### A search over crystals of four elements for a chosen formation energy

Here the question is which crystal among 11 crystals of four elements reaches a formation energy of −0.547 eV/atom, within 0.100 eV/atom. We calculate the formation energy candidate by candidate with PET-MAD-S 1.6 in UPET. Below you find the mean atomic mass of each candidate, taken as known before the search starts.

| candidate | structure | mean atomic mass (u) |
|---|---|---|
| SrSn2PbSe6 | Imm2 | 101 |
| K2NaBiF6 | P4/mmm | 42 |
| Al4Sb2AsP | P3m1 | 57 |
| AlIn2Sb2N | C2/m | 86 |
| K2HgSiSe4 | I-4 | 78 |
| Ba2Ti2N3F3 | Cm | 47 |
| Ga3In2BSb6 | P3m1 | 98 |
| Li4AgAuSb2 | P-4m2 | 72 |
| Ca3Hf3Sn2C2 | P-4m2 | 92 |
| ZnHgTeSe | P3m1 | 118 |
| Zr2Hf2PC3 | R-3m | 76 |

Among crystals of four elements, earlier results show that the formation energy is mostly higher when the mean atomic mass is higher, which gives us a sensible order in which to test the candidates.

Our first choice is Ba2Ti2N3F3. Its formation energy is −2.437 eV/atom. The result lies below the target. Following the rule of thumb, we pick a crystal whose mean atomic mass is higher, namely Ca3Hf3Sn2C2 (92 u), and obtain −0.434 eV/atom. From the last two results, a linear estimate gives a mean atomic mass of roughly 89 u. Among the candidates left, AlIn2Sb2N is nearest with 86 u. The result is 0.112 eV/atom. The result for AlIn2Sb2N moved away from the target, against the rule of thumb, so the mean atomic mass is not all that counts. We continue the search. Because the value is above the target, we look for a lower mean atomic mass and take Li4AgAuSb2 (72 u). Its result is −0.543 eV/atom. This crystal is therefore the one we were looking for, and the search ends here.